Target: an ionisation energy of 8.74 eV within 0.06 eV, among 13 films that contain silicon. Each candidate was calculated individually with r2SCAN using VASP. Atomic positions and cell parameters were taken from earlier relaxations with PBE.

For each candidate, the band gap is available from earlier calculations and is given in the following table.

| candidate | crystal structure | film | band gap (eV) |
|---|---|---|---|
| Si7Te2S12(110) | – | 14 Å, Te at the surface | 1.9 |
| SiGe(0001) | R-3m | 19.4 Å, H-capped | 1.0 |
| Si4GeC3(010) | Cm | 8.1 Å | 0.7 |
| Si5PbC6(10-10) | P31m | 14.4 Å | 1.8 |
| Si2Sn(010) | Imm2 | 18.6 Å, H-capped | 0.7 |
| Si5Ge(11-20) | P3m1 | 7.8 Å, H-capped | 1.5 |
| K2Si2Pb2O7(10-10) | P-3 | 14.9 Å | 3.5 |
| Si2Ge3Sn(11-20) | P3m1 | 6.2 Å, H-capped | 1.7 |
| K2SiHF5(110) | – | 12 Å, H at the surface | 5.6 |
| MgSiSb2(010) | Pna2_1 | 13.5 Å | 1.0 |
| SiO2(110) | C222_1 | 4.4 Å | 6.2 |
| Si2C(100) | Imm2 | 9.7 Å | 0.7 |
| SiGe3(10-10) | P6_3mc | 10.4 Å, H-capped | 1.0 |

For films that contain silicon, earlier results indicate that the ionisation energy tends to be higher when the band gap is larger. This was used to select the next candidate.

1. First, Si7Te2S12(110) was calculated. The result is 6.05 eV.
2. Since the value falls short of the target, SiO2(110) was taken next because of its larger band gap of 6.2 eV. The result is 8.75 eV.

The result matches the target of 8.74 eV within the tolerance, so this is the crystal sought.